The aim was to find the biaxial strain in the (001) plane for which BaSnO3 (cubic perovskite) has a minimum direct gap of 0.80 eV, to a tolerance of 0.01 eV. Calculations were carried out with PBE in FLEUR MaX-R8.1. Runs are available at -0.5, 0, +0.5 and +1 % and at no other settings.

The first run was performed at 0 % and gave 0.88 eV.

The value is too high, and one point alone does not indicate the direction of the trend. A second run at +0.5 % gave 0.80 eV. The result is within the tolerance, and no further runs were needed. In total the search took two runs.